Question: which of 12 crystals that contain molybdenum has a transverse speed of sound of 2.71 km/s, within 0.08 km/s? We calculate the transverse speed of sound one candidate at a time, using MACE-MPA-0 in MACE 0.3.16. Earlier calculations cover the mean nearest-neighbour distance of each candidate. The values are collected in this table.

| candidate | structure | mean nearest-neighbour distance (Å) |
|---|---|---|
| CoMoGe | P-62m | 2.43 |
| WMo4C5 | Amm2 | 2.19 |
| NbMo | P2/m | 2.75 |
| V5Mo3 | P4/mmm | 2.65 |
| VMo2N3 | Cmc2_1 | 2.12 |
| W2Mo2Si5Ge3 | Amm2 | 2.61 |
| MoTe2O9 | P-3m1 | 1.91 |
| Li2ZrMoO6 | R3 | 1.97 |
| TiNb2MoN4 | P-3m1 | 2.18 |
| ZrMoN2 | R-3m | 2.24 |
| Nb2Mo4N3 | C2/m | 2.10 |
| CuAgIrMo | P3m1 | 2.69 |

The choice is guided by earlier results for crystals that contain molybdenum. They show that a larger mean nearest-neighbour distance mostly comes with a lower transverse speed of sound. For CuAgIrMo, the first candidate, we get 2.01 km/s. Since the value is too low, we look for a smaller mean nearest-neighbour distance. CoMoGe has 2.43 Å. It gives 2.73 km/s. This crystal meets the target of 2.71 km/s within the tolerance. We stop here, after two runs.